## Determination of the biaxial strain in the (100) plane at which Zr3HfC2N2 (Cm) attains a target mean nearest-neighbour distance

The question addressed was at which biaxial strain in the (100) plane the mean nearest-neighbour distance of Zr3HfC2N2 (Cm) attains 2.319 Å, within 0.002 Å. It was answered by PBE calculations performed with SIESTA. For this search, computations are limited to the settings -1.5, -0.75, 0, +0.75 and +1.5 %.

Initially, -1.5 % was used, and 2.293 Å was obtained. A value that is too low has been obtained up to this point. Since stretching a crystal usually moves its atoms apart, the setting -0.75 % is selected next, and the result is 2.301 Å. A straight line through the last two runs reaches the target at about +0.94 %. The nearest available setting, +0.75 %, was used next and gave 2.318 Å. The target of 2.319 Å is thus met within the tolerance, and the search is ended after three runs.